Calculations with PBE+D3(BJ), run in Quantum ESPRESSO, are used to find the biaxial strain in the (0001) plane that gives BiSbTeSe2 (R3m) a band gap of 0.29 eV within 0.01 eV. Runs can be carried out at the following settings only: -1.5, -0.75, 0, +0.75 and +1.5 %.

A first run is made at 0 %. It gives 0.33 eV. The value is too high, but a single run does not indicate the direction. A second run at -0.75 % gives 0.35 eV.

The last two runs, joined by a straight line, point to about +1.50 %. At +1.5 %, the nearest setting available, the result is 0.29 eV. With 0.29 eV at +1.5 %, the target of 0.29 eV is met after three runs.

For reference, the runs are collected in the following table in the order carried out.

```
strain (%)  band gap (eV)
0                    0.33
-0.75                0.35
1.5                  0.29
```